**Screening of crystals that contain selenium for a target band gap**

The search concerns which of 13 crystals that contain selenium has a band gap of 0.44 eV to within 0.04 eV. Candidates are evaluated one by one using PBE in VASP.

The following table lists the candidates together with their formation energy, taken from earlier calculations.

| candidate | structure | formation energy (eV/atom) |
|---|---|---|
| Cd6Te2SeS3 | P3m1 | -0.5370 |
| Ag3BiSe3 | R3c | -0.1615 |
| Mg3ZnCd2Hg2Se8 | Cm | -0.7531 |
| MnFeSe2 | P-3m1 | -0.2200 |
| LuTlTeSe | R3m | -1.1703 |
| GeSnBi2Sb2Se8 | P2 | -0.2407 |
| MgCu2SnSe4 | C2/m | -0.4101 |
| Ga4CdAs4Se | R3m | -0.3806 |
| Zn4Hg4Te4Se3S | Pm | -0.3272 |
| PdTeSe | C2/m | -0.3073 |
| Cd12Te2Se9S | Cm | -0.5860 |
| K2CdSe2O6 | R-3m | -1.2885 |
| Pb3Te2Se | P3m1 | -0.3081 |

In previous results for crystals that contain selenium, the formation energy and the band gap tend to move in opposite directions, so a higher formation energy is taken to indicate a smaller band gap when candidates are selected.

Calculation of the first candidate, Pb3Te2Se, gives 0.67 eV.

The value exceeds the target, so a candidate with a higher formation energy is chosen. For MnFeSe2 (-0.2200 eV/atom), 0.00 eV is obtained.

Linear estimation based on the last two results indicates a formation energy of roughly -0.2779 eV/atom. The candidate nearest to this, PdTeSe at -0.3073 eV/atom, results in 0.00 eV.

The wanted crystal could not be located among the candidates examined. It is inferred from the results and the governing rule that its formation energy lies between -0.3081 eV/atom and -0.3073 eV/atom, a range in which no untried candidate is found. Across the three runs performed, the closest value, 0.67 eV, was computed for Pb3Te2Se.